The aim is to find the biaxial strain in the (100) plane at which the minimum direct gap of SiGe9 (Imm2) reaches 0.574 eV, to within 0.006 eV. This is determined from calculations with RPBE in SIESTA. The crystal structures were relaxed beforehand with PBEsol. Results can only be obtained for -1.5, -1, -0.5 and 0 %.

The search begins at 0 %, which gives 0.451 eV. With the first result too low at an end of the range, only one side of the settings was left to try. Setting -1 % came next and yielded 0.545 eV. The last two runs, joined by a straight line, reach the target at approximately -1.31 %. The next run is therefore at -1.5 %, which gives 0.574 eV. This lies within the tolerance, so the search ends here.

For reference, the runs are summarised here in the sequence in which they were made.

| strain (%) | minimum direct gap (eV) |
|---|---|
| 0 | 0.451 |
| -1 | 0.545 |
| -1.5 | 0.574 |